The target is an elastic constant C12 of 158.4 GPa, within 6.0 GPa. The candidates are 13 crystals of space group P4/mmm that contain oxygen. Each is calculated in turn with r2SCAN in the unnamed code.

Earlier calculations give the formation energy of each candidate. The table lists these values.

```
candidate   formation energy (eV/atom)
HfTiCO                          -1.809
KLaSn2O6                        -2.370
BaCaSn2O6                       -2.396
CaCuO2                          -1.995
Sr3MgO4                         -2.789
Ba2ZrNbO6                       -3.339
ZrHfCO                          -1.809
Mg2ZnCdO4                       -2.061
Ba3Hf2PbO9                      -3.068
Cs2TaNbO6                       -2.549
KNaTa2O6                        -2.899
SrSn2PbO6                       -1.998
BaCaHf2O6                       -3.561
```

For crystals of space group P4/mmm that contain oxygen, formation energies and elastic constants C12 mostly rise together in earlier results. So a higher formation energy points to a higher elastic constant C12. The choice follows this rule.

First candidate: KLaSn2O6, with an elastic constant C12 of 84.6 GPa. The value is too low. We choose HfTiCO, whose formation energy is higher, at -1.809 eV/atom. It returns 220.3 GPa. The linear estimate from the last two results is a formation energy of about -2.065 eV/atom. The closest remaining candidate is Mg2ZnCdO4, with -2.061 eV/atom. Its result is 119.3 GPa. A straight line through the last two results puts the target at a formation energy of about -1.963 eV/atom. Among those left, CaCuO2 comes nearest, at -1.995 eV/atom. It gives 160.9 GPa. This matches the target of 158.4 GPa. The crystal sought is found after four runs.